Question: at which strain along [1-100] under uniaxial stress does the mean nearest-neighbour distance of MnAlNi (P6_3/mmc) reach 2.4396 Å, within 0.0006 Å? Calculations with PET-OMat-S in UPET 0.3.1 answer it. Runs are possible only at -1, 0, +1 and +2 %.

The first try uses 0 % and yields 2.4373 Å.

The current result is too low. It is known that stretching a crystal usually moves its atoms apart. This points to +1 %, which gives 2.4385 Å.

The linear estimate from the last two runs is about +1.9 %. We run at +2 %, the closest available setting, and get 2.4399 Å.

This lies within the tolerance, so the search ends after three runs.